Finding a crystal with a target density among crystals of space group Cm

Among 13 crystals of space group Cm, we look for a density of 6.27 g/cm³, within 0.20 g/cm³, by computing one candidate at a time with PET-OMat-S in UPET.

The table below lists the mean atomic mass, which we know in advance for all candidates.

| candidate | mean atomic mass (u) |
|---|---|
| Si6GeSn | 45 |
| AlInB4P3N3 | 27 |
| MgZn2CdSeS3 | 55 |
| In5Sb2AsP2 | 95 |
| SnPb2Te2S | 137 |
| Ta2MoSi5Ge | 75 |
| AlGa5Sb4As2 | 84 |
| Pb4Se5S3 | 110 |
| ScGe2SbTe5 | 106 |
| CoNi7SiGe7 | 63 |
| AlGaW2S8 | 60 |
| Si5GeC2 | 30 |
| Al4GaAs5 | 55 |

Earlier results for crystals of space group Cm show that those with a higher mean atomic mass mostly have a higher density, and this guides the choice of candidates. We start with In5Sb2AsP2 and obtain a density of 5.14 g/cm³. Since the result is too low, the next candidate has a higher mean atomic mass. Pb4Se5S3 (110 u) gives 6.32 g/cm³. Pb4Se5S3 gives 6.32 g/cm³, within the tolerance, so the search stops here after two runs.